Here's a search through 11 crystals of space group P4_2/nmc for a band gap of 4.624 eV (tolerance 0.200 eV). Each band gap is a PBEsol calculation in Quantum ESPRESSO 7.5, done one candidate at a time. For each candidate, the mean nearest-neighbour distance is already available from earlier calculations:

```
candidate,mean nearest-neighbour distance (Å)
Cd3P2,2.54
NaClO4,1.64
ZrSe2,2.67
TiSe2,2.55
HfO2,2.07
ZrS2,2.54
Zn3P2,2.34
LiClO4,1.56
KClO4,1.70
Cu3P2,2.27
CsClO4,1.76
```

For crystals of space group P4_2/nmc, earlier results suggest that those with a larger mean nearest-neighbour distance mostly have a smaller band gap. That helps narrow down which candidate to try.

ZrS2 comes first, at 0.702 eV. Too low means going to a smaller mean nearest-neighbour distance. For HfO2 (mean nearest-neighbour distance 2.07 Å) the result is 4.649 eV. This one meets the target of 4.624 eV, so the search ends here after two runs.